Using PET-OMat-S+D3(BJ) in UPET, I calculate the transverse speed of sound of 12 crystals of space group Cm that contain phosphorus one at a time until one gives 3.38 km/s within 0.04 km/s.

Each candidate's mean atomic mass is known beforehand and appears below.

```
candidate      mean atomic mass (u)
AlGa5As2P4                       54
In4B3P7                          51
AlGa4AsP4                        50
Al3In3Bi3As2P                   103
Al2In3SbP4                       64
AlIn4AsP4                        69
GaIn4AsP4                        73
AlGaInP3                         51
Ga5As4P                          68
Al5As4P                          47
In2AsP                           84
AlGa3InAsP4                      55
```

Among crystals of space group Cm that contain phosphorus, those with a higher mean atomic mass have mostly shown a lower transverse speed of sound in earlier results. I relied on this when selecting candidates. Starting with Al2In3SbP4, I obtain a transverse speed of sound of 2.68 km/s. To bring the value up, I pick Al5As4P, with a lower mean atomic mass (47 u), and get 3.40 km/s. This is the crystal I was looking for.